We want the volume per atom of HfTiCl8 (P2) to equal 26.769 Å³, within 0.030 Å³. The setting we vary is the strain along [001] under uniaxial stress. Each run is a PBE+D3(BJ) calculation in the unnamed code. Only the following settings can be chosen for a run: -1.5, 0, +1.5 and +3 %.

We begin at 0 %. The first run gives 26.394 Å³. The current value is too low. Here the physics helps, since stretching a crystal usually gives it more volume. The next setting is therefore +3 %. It gives 26.766 Å³. This is within the tolerance. So the search stops here.